### Finding a target phonon-limited resistivity at 300 K among crystals of space group R-3m

The goal is a crystal with a phonon-limited resistivity at 300 K of 18.32 μΩ cm. A deviation of up to 2.00 μΩ cm is accepted. There are 15 crystals of space group R-3m to choose from. We calculate them one by one with PBEsol in the unnamed code. Earlier calculations provide the Drude plasma energy for each candidate, as listed in the table.

| candidate | Drude plasma energy (eV) |
|---|---|
| Ru | 7.6 |
| Li3Ga2 | 5.7 |
| ScNbC2 | 3.3 |
| Ti2AsC | 4.4 |
| NiIr | 7.5 |
| Li3In2 | 5.4 |
| Li3Al2 | 5.3 |
| InCuSn | 7.4 |
| TaNbC2 | 7.2 |
| In2SbP | 6.6 |
| Ti3C2 | 3.2 |
| Ta2Re3 | 6.4 |
| Sc2GeS | 3.0 |
| RhIr | 9.8 |
| HfNbSi2 | 4.1 |

Earlier work on crystals of space group R-3m shows a trend. A higher Drude plasma energy mostly comes with a lower phonon-limited resistivity at 300 K. The next candidate is chosen with this in mind.

1. For Sc2GeS, the first candidate, the phonon-limited resistivity at 300 K is 34.32 μΩ cm.
2. This is too high. So a crystal with a higher Drude plasma energy is next: Ti2AsC, with a Drude plasma energy of 4.4 eV. It gives 67.80 μΩ cm.
3. The result for Ti2AsC moved away from the target. This goes against the rule of thumb. So the Drude plasma energy is not all that counts. The search goes on. Since the result is too high, RhIr comes next. Its Drude plasma energy of 9.8 eV is higher. The calculation gives 5.15 μΩ cm.
4. This lies below the target. We therefore try NiIr, whose Drude plasma energy is lower, at 7.5 eV. Its result is 10.23 μΩ cm.
5. The result is too low. We turn to a lower Drude plasma energy and choose In2SbP (6.6 eV). It yields 32.68 μΩ cm.
6. The last two results define a straight line. It meets the target at a Drude plasma energy of about 7.2 eV. TaNbC2, at 7.2 eV, is nearest among those left. It yields 18.02 μΩ cm.

This crystal meets the target of 18.32 μΩ cm. No more candidates need testing.